### Matching a wanted mean nearest-neighbour distance with one of the crystals that contain phosphorus

We look for a mean nearest-neighbour distance of 2.5616 Å, within 0.0400 Å, among 12 crystals that contain phosphorus, calculating one candidate at a time with PBE in VASP.

We already have the mean atomic mass for all of them, as listed below.

| candidate | structure | mean atomic mass (u) |
|---|---|---|
| AlGaIn4P6 | Cm | 62 |
| Ca4SbPI2 | C2/m | 71 |
| AlSb3As2P2 | Pm | 76 |
| Y2PN | P4/mmm | 56 |
| Al4Sb3P | Pmm2 | 63 |
| Bi4P | I4/mmm | 173 |
| AlGa3B2P6 | Cm | 37 |
| In8P3N5 | P3m1 | 68 |
| YPO4 | I4_1/amd | 31 |
| Al5SbP4 | Imm2 | 38 |
| K2Na2Pb2PN3 | Fmm2 | 61 |
| Ga3As2P | Imm2 | 65 |

For crystals that contain phosphorus, earlier results suggest that the mean nearest-neighbour distance is mostly larger when the mean atomic mass is higher. We let this guide the search.

First comes AlGa3B2P6: 2.1420 Å. That is too low, so the next crystal should have a higher mean atomic mass: AlSb3As2P2, with 76 u. It gives 2.5604 Å. This crystal meets the target within the tolerance, and the search ends after two runs.